I look for the biaxial strain in the (0001) plane that gives ScZnInO4 (R3m) a volume per atom of 12.91 Å³, within 0.02 Å³. Method: PBEsol, run in Quantum ESPRESSO. I can only run the calculation at 0, +1, +2 and +3 %.

The first run, at 0 %, gives 12.51 Å³. So far the result is too low. I know that stretching a crystal usually gives it more volume. That points to +1 %, and there I got 12.65 Å³. From a straight line through the last two runs: about +2.9 %. Next run at +3 %, the closest I can use. Result: 12.91 Å³. This result is within the tolerance, so no further runs are needed.